## Candidates for a target minimum direct gap among crystals of space group R3m

The search covers 13 crystals of space group R3m. Target: a minimum direct gap of 0.240 eV, tolerance 0.060 eV. Each candidate is calculated separately with LDA in SIESTA. Structural relaxation was done separately, with PBE+D3(BJ), prior to these calculations.

For guidance, the already known mean atomic mass of the candidates is tabulated below.

| candidate | mean atomic mass (u) |
|---|---|
| ScSb3Te2Se4 | 98.1 |
| WMoS4 | 68.0 |
| LiInPBr | 58.2 |
| ScSb3Te4Se2 | 107.9 |
| Bi3SbTe6 | 151.4 |
| YInSe2S | 78.7 |
| LiInPI | 69.9 |
| Ga2TeSe | 86.5 |
| LiInPCl | 47.0 |
| BiSbS3 | 85.4 |
| GaS | 50.9 |
| Bi4Te3S3 | 131.5 |
| LiYPCl | 40.6 |

The choice of candidate follows a trend seen in earlier results for crystals of space group R3m. There, a higher mean atomic mass mostly comes with a smaller minimum direct gap.

Candidate 1: GaS. Result: 1.489 eV. The result is above the target, so the next candidate has a higher mean atomic mass: ScSb3Te4Se2, at 107.9 u. It gives 0.245 eV. This crystal satisfies the requirement, so no further candidates are checked. Total: two runs.